Calculations with PBE in the unnamed plane-wave code are used to find, among 10 bromine-doped crystals, a crystal with a change in volume per atom of 1.119 %, within 0.200 %. The candidates are treated one at a time. The following table lists the distance to the site's neighbours of the candidates, taken from earlier calculations.

```
candidate,crystal structure,defect,mean distance to neighbours (Å)
Zn3CdTe2SeS,Cm,"Br-doped, cell of 32 atoms",2.893
RbCa2AsSe,I-4m2,"Br-doped, cell of 25 atoms",2.903
LaMo6S8,R-3,"Br-doped, cell of 30 atoms",2.692
Zn2SeS,P-4m2,"Br-doped, cell of 32 atoms",2.728
Ga4FeAgSe8,C2,"Br-doped, cell of 28 atoms",2.748
HfSeS,R3m,"Br-doped, cell of 24 atoms",2.814
InBTeF4,F-43m,"Br-doped, cell of 28 atoms",3.281
Mo6SnS8,R-3,"Br-doped, cell of 30 atoms",2.577
Lu2TaNbO8,P2,"Br-doped, cell of 24 atoms",2.605
ZrGeTe,P4/nmm,"Br-doped, cell of 24 atoms",3.289
```

As earlier results for bromine-doped crystals show, those with a larger distance to the site's neighbours mostly have a smaller change in volume per atom, and this relationship informs the order in which candidates are examined. Starting with Br-doped LaMo6S8, the calculated change in volume per atom is 2.015 %. This value is too high, so a crystal with a larger distance to the site's neighbours is considered next: Br-doped Ga4FeAgSe8, whose distance to the site's neighbours is 2.748 Å. It gives 1.831 %. A straight line through the last two results places the target at a distance to the site's neighbours of about 2.965 Å. Of the remaining candidates, Br-doped RbCa2AsSe comes nearest, with 2.903 Å, and it gives 1.093 %. As this value is within the tolerance of the target, the search is concluded, and this crystal is the one sought.